The aim is to find the biaxial strain in the (001) plane at which the density of CuO (P4_2/mmc) reaches 6.24 g/cm³, within 0.01 g/cm³. Calculations with PET-MAD-S 1.6 in UPET 0.3.1 are used to answer this. Runs can be carried out at -0.8, 0, +0.8 and +1.6 %, and at no other settings.

For the first run, at 0 %, the value obtained is 6.18 g/cm³.

It is known that stretching a crystal usually lowers its density. With the current value too low, the search therefore continues at -0.8 %, where the result is 6.25 g/cm³. This lies within the tolerance, and the search ends.